At what biaxial strain in the (001) plane does the strain normal to the plane of NaLaZr2O6 (I-42m) reach −1.124 %, to within 0.100 %? This question is addressed here by calculations with PBE in VASP 6.6.1. The set of settings at which calculations were possible is limited to -2, -1, +1 and +2 %.

The first calculation, at −1 %, gives 0.646 %. At this stage the result is too high. It is known that a crystal that is stretched in a plane usually gets thinner across it, and the search therefore moves to +2 %. This setting gives −1.126 %. The result is therefore within the tolerance, and the search concludes.